The question is which of 12 hafnium-doped crystals that contain nitrogen reaches a maximum gap near the Fermi level of 0.640 eV, give or take 0.100 eV. Each candidate gets its own PBEsol calculation in VASP 6.6.1. Earlier calculations give us the distance to the site's neighbours for each candidate, listed here:

```
candidate,crystal structure,defect,mean distance to neighbours (Å)
Sc2InN3,Immm,"Hf-doped, cell of 30 atoms",2.2144
Y2ScInN4,P2/m,"Hf-doped, cell of 32 atoms",2.2615
ScAl2GaN4,Pm,"Hf-doped, +3% biaxial strain in the (010) plane, cell of 32 atoms",2.0641
GaN,wurtzite,"Hf-doped, cell of 36 atoms",2.0381
ScAlGaN3,P3m1,"Hf-doped, cell of 24 atoms",2.1854
YSc4InN6,C2/m,"Hf-doped, cell of 36 atoms",2.2247
Sc3In2N5,C2/m,"Hf-doped, cell of 30 atoms",2.2151
Si5GeN8,I-4,"Hf-doped, cell of 28 atoms",2.0141
Y3Sc2InN6,P3m1,"Hf-doped, cell of 36 atoms",2.2340
ScInN2,R-3m,"Hf-doped, cell of 28 atoms",2.2117
Si3N4,I-43d,"Hf-doped, cell of 28 atoms",2.0133
Zr3Ge3N8,R3,"Hf-doped, cell of 28 atoms",2.0963
```

For hafnium-doped crystals that contain nitrogen, a larger distance to the site's neighbours has mostly gone with a smaller maximum gap near the Fermi level in earlier results, so that's a useful guide here.

We begin with Hf-doped Sc3In2N5 and get a maximum gap near the Fermi level of 1.333 eV.

The value being too high, the search turns to Hf-doped Y2ScInN4, which has a larger distance to the site's neighbours (2.2615 Å). Its calculated value is 0.647 eV.

So this is the crystal we were looking for.